Calculations with r2SCAN in VASP are used to find the thickness of a film with (11-20) faces at which GaBN2 (P3m1) has a band gap of 2.25 eV, within 0.03 eV. Only the settings 4.3, 5.7, 7.2 and 8.6 Å are supported for runs.

A first calculation at 7.2 Å gives 2.39 eV. The value is above the target, and the direction is not yet known. A second run is made at 8.6 Å, giving 2.44 eV. The result moved away from the target, so the search turns to 5.7 Å, on the other side. It gives 2.25 eV. That lies within the tolerance, which ends the search.